We seek, among 14 crystals of three elements, a crystal whose maximum zone-centre phonon frequency without LO shift is 1649.9 cm⁻¹, to within 30.0 cm⁻¹. Candidates are calculated one after another with PET-OMat-S+D3(BJ) in UPET.

Earlier calculations give the mean nearest-neighbour distance of every candidate. These values are collected in the following table.

| candidate | structure | mean nearest-neighbour distance (Å) |
|---|---|---|
| WMoO4 | Cm | 2.05 |
| Bi3Te2Se | P-3m1 | 3.03 |
| LiAlI4 | P-4m2 | 2.69 |
| AlB7As8 | Imm2 | 1.98 |
| Zr3HfSe8 | P-3m1 | 2.68 |
| LiTlC | half-Heusler | 2.39 |
| B4PN3 | P-6m2 | 1.57 |
| BaTiO3 | cubic perovskite | 2.17 |
| WMo3S8 | Pmm2 | 2.40 |
| KZnP | P6_3/mmc | 2.70 |
| TiSnS4 | P3m1 | 2.50 |
| KCdP | P4/nmm | 2.92 |
| HgPb3Se4 | Pm | 2.83 |
| TiSiC2 | P3m1 | 1.93 |

Among crystals of three elements, a larger mean nearest-neighbour distance has in earlier results mostly gone together with a lower maximum zone-centre phonon frequency without LO shift. The search draws on this tendency.

1. A first calculation for AlB7As8 gives a maximum zone-centre phonon frequency without LO shift of 971.3 cm⁻¹.
2. This is too low, so a crystal with a smaller mean nearest-neighbour distance comes next. It is B4PN3, with a mean nearest-neighbour distance of 1.57 Å, and it gives 1632.9 cm⁻¹.

This meets the target of 1649.9 cm⁻¹ within the tolerance. The crystal sought has been found after two runs.